Target shear modulus among crystals that contain indium

Which of 9 crystals that contain indium has a shear modulus of 108 GPa, within 3 GPa? Candidates are calculated one at a time with PBE in VASP.

Previous calculations give the mean nearest-neighbour distance of all candidates. They are shown in the following table.

```
candidate           mean nearest-neighbour distance (Å)
NaInO (P4/mmm)                                    2.308
GaInSbP (Pmm2)                                    2.559
AlInSe3 (P6_3/mmc)                                2.587
In5AsP4 (R3m)                                     2.588
InBN2 (P-4m2)                                     1.792
GaIn3Sb3P (Pmm2)                                  2.717
Al3GaIn2As6 (P3m1)                                2.515
ScAlIn2N4 (P2/m)                                  2.206
In3SbAsP (Imm2)                                   2.682
```

Earlier results are available for crystals that contain indium. They show that the shear modulus mostly falls as the mean nearest-neighbour distance rises, so a larger mean nearest-neighbour distance points to a lower shear modulus. This guides the selection.

The first calculation, for In5AsP4, gives 30 GPa. This result is too low, so the next candidate should have a smaller mean nearest-neighbour distance. It is InBN2, with a mean nearest-neighbour distance of 1.792 Å, and gives 109 GPa. This crystal is the one that was sought. Its value matches the target of 108 GPa within the tolerance.